In this example we search 9 crystals of space group I-4m2 for a maximum zone-centre phonon frequency without LO shift of 375 cm⁻¹, allowing 8 cm⁻¹, and we calculate the maximum zone-centre phonon frequency without LO shift of one candidate at a time with PBE in VASP. The table below gives the bulk modulus of every candidate, taken from earlier calculations.

\begin{tabular}{lr}
\hline
candidate & bulk modulus (GPa) \\
\hline
ZrFePdSi2 & 173.59 \\
Mg5Se3S2 & 49.27 \\
Al3Sb2P & 57.91 \\
AlIn2SbP2 & 56.05 \\
AlIn2Sb3 & 39.39 \\
Zn5TeS4 & 64.31 \\
Al3As2P & 72.26 \\
Cd3Hg2Te4Se & 36.40 \\
LaTaSi2O8 & 178.10 \\
\hline
\end{tabular}

Since earlier results for crystals of space group I-4m2 mostly pair a higher bulk modulus with a higher maximum zone-centre phonon frequency without LO shift, we can use the bulk modulus to steer the search among these candidates. The first candidate is AlIn2Sb3, and the calculation gives a maximum zone-centre phonon frequency without LO shift of 295 cm⁻¹. To raise the result, a candidate with a higher bulk modulus is selected: AlIn2SbP2 (56.05 GPa), giving 363 cm⁻¹. The straight line through the two most recent results reaches the target at a bulk modulus of about 58.99 GPa. Choosing the nearest remaining crystal, Al3Sb2P with 57.91 GPa, we find 374 cm⁻¹. The result lies close enough to the target of 375 cm⁻¹, and this crystal is therefore the one sought.